### Picking one of the crystals of space group Fd-3m that contain silicon to match a density

Which of these 11 crystals of space group Fd-3m that contain silicon reaches a density of 4.938 g/cm³, to within 0.200 g/cm³? Candidates were calculated one by one, MACE-MPA-0 in MACE. For guidance, the known mean atomic mass of every candidate is listed below.

```
candidate,mean atomic mass (u)
Si3P4,29.74
Mn3Ni2Si,51.71
Si3As4,54.85
Si2Bi2O7,53.28
Si3N4,20.04
FeCoSi4,37.85
SiO2,20.03
Si3Sb4,81.61
Zn3Ni2Si,56.94
Ta3Ni2Si,114.72
Lu2Si2O7,47.10
```

Earlier results for crystals of space group Fd-3m that contain silicon show that those with a higher mean atomic mass mostly have a higher density. That guides the choice here.

Starting with Mn3Ni2Si, the density comes out as 6.864 g/cm³. The result is too high. Si3P4, whose mean atomic mass is 29.74 u and so lower, gives 2.860 g/cm³. From a straight-line estimate the target should lie at a mean atomic mass of about 41.14 u. Next is FeCoSi4 (37.85 u), giving 4.833 g/cm³. This crystal meets the target within the tolerance. Total: three runs.